Among 14 films with (10-11) faces, one with a work function of 3.31 eV is sought, within 0.07 eV. The work function comes from PBEsol runs in GPAW, one candidate after the other.

Below is the mean nearest-neighbour distance for each candidate, as found in earlier calculations.

| candidate | crystal structure | film | mean nearest-neighbour distance (Å) |
|---|---|---|---|
| Sc(10-11) | hcp | 5.0 Å | 3.02 |
| Al(10-11) | hcp | 10.9 Å | 2.83 |
| SiC2(10-11) | P-3m1 | 11.9 Å | 1.62 |
| ScB2(10-11) | P6/mmm | 10.7 Å | 1.98 |
| AlB2(10-11) | P6/mmm | 10.2 Å | 1.90 |
| Ta2NbC3(10-11) | P-62m | 7.5 Å | 2.06 |
| HfCu2P2(10-11) | P-3m1 | 8.6 Å | 2.33 |
| Ge(10-11) | P6_3/mmc | 9.3 Å | 2.79 |
| Y(10-11) | hcp | 8.2 Å | 3.40 |
| GeP3(10-11) | R-3m | 5.1 Å | 2.27 |
| BaGe3(10-11) | P6_3/mmc | 7.7 Å | 2.79 |
| BaSi2(10-11) | CdI2 type | 11.6 Å | 2.69 |
| PtTe(10-11) | R-3m | 13.5 Å | 2.57 |
| Li3Al2(10-11) | R-3m | 11.1 Å | 2.73 |

In earlier results for films with (10-11) faces, mean nearest-neighbour distance and work function mostly move in opposite directions. A candidate with a larger mean nearest-neighbour distance is therefore expected to have a smaller work function.

The search starts with Al(10-11), which gives 4.15 eV. Since the value is too high, Y(10-11) is tried next for its larger mean nearest-neighbour distance of 3.40 Å. It gives 3.21 eV. Since the value is too low, Sc(10-11) is tried next for its smaller mean nearest-neighbour distance of 3.02 Å. It gives 3.37 eV. A match. Search finished after three runs.